Reaching a target effective hole mass in Ga7Te10 (R32) by varying the pressure

Goal: an effective hole mass of 1.099 mₑ for Ga7Te10 (R32), within 0.040 mₑ, by choosing the pressure. Method: LDA, run in CP2K. The crystal structures were relaxed beforehand with r2SCAN. Runs are available only at 0, 2, 4, 6 and 8 GPa.

The first run, at 4 GPa, gives 1.248 mₑ. The value lies above the target. One point does not fix the direction. So we try 0 GPa next, which gives 1.925 mₑ.

The value moved away from the target. We switch to the other side, at 6 GPa, which gives 1.115 mₑ. The target was 1.099 mₑ. This result lies within the tolerance, so we stop after three runs.